Among 10 crystals of three elements, a crystal is sought whose minimum direct gap is 3.54 eV, within 0.10 eV. Each candidate is calculated in turn with vdW-DF-C09, using SIESTA. The formation energy of every candidate is known from previous calculations and is tabulated as follows.

```
candidate         structure  formation energy (eV/atom)
MgZn2O3                  Cm                      -2.046
MgSiN2                 P3m1                      -1.130
MgTiSe3                P4mm                      -0.831
GaIn4P5                 I-4                      -0.207
HfPbO3     cubic perovskite                      -2.774
In4Se3S                P3m1                      -0.540
Mg2SO                P4/mmm                      -1.980
YIO                  P4/nmm                      -3.167
CaSnF6                Fm-3m                      -3.182
KGaO2                  R-3m                      -1.965
```

Among crystals of three elements, a higher formation energy has in earlier results mostly gone with a smaller minimum direct gap. The search makes use of this.

For the first candidate, HfPbO3, the minimum direct gap is found to be 2.40 eV.

As the value is below the target, CaSnF6 is tried next, having a lower formation energy (-3.182 eV/atom). It yields 5.16 eV.

A straight line through the last two results puts the target at a formation energy of about -2.943 eV/atom. Of the candidates left, YIO comes nearest (-3.167 eV/atom), and it gives 3.55 eV.

This matches the target of 3.54 eV within the tolerance, so the search is complete.